Screening crystals of three elements by maximum zone-centre phonon frequency without LO shift

Sought is a crystal among 12 crystals of three elements whose maximum zone-centre phonon frequency without LO shift lies within 20 cm⁻¹ of 259 cm⁻¹. Calculations use PBE in VASP 6.6.1, one candidate after another. Earlier calculations give the following values of volume per atom for the candidates.

| candidate | structure | volume per atom (Å³) |
|---|---|---|
| Hf4CN | Cmmm | 15.9 |
| LiAgF2 | R-3m | 12.5 |
| TaWMo2 | P2/m | 16.4 |
| TaCu3Se4 | P-43m | 23.6 |
| ZrMoO5 | Pm | 14.1 |
| ScTaO4 | I4_1/a | 11.2 |
| ZnBeS2 | P-4m2 | 17.2 |
| NaSnP | P6_3mc | 26.1 |
| InCuAu2 | P4/mmm | 17.5 |
| GaIn3N4 | Pm | 14.9 |
| SiGe3O8 | P2 | 9.1 |
| Mg3Zn2O5 | C2/m | 9.8 |

Since earlier results for crystals of three elements mostly pair a larger volume per atom with a lower maximum zone-centre phonon frequency without LO shift, this trend directs the search.

1. The first candidate is Mg3Zn2O5, with a maximum zone-centre phonon frequency without LO shift of 541 cm⁻¹.
2. That is too high, so a crystal with a larger volume per atom comes next: Hf4CN, with a volume per atom of 15.9 Å³. It gives 615 cm⁻¹.
3. Contrary to expectation, the value for Hf4CN lies further from the target. Clearly more than volume per atom matters, so the search goes on. To bring the value down, TaCu3Se4 is taken next, since its volume per atom is larger (23.6 Å³). The result is 270 cm⁻¹.

Since this result meets the target within the tolerance, this crystal is the answer.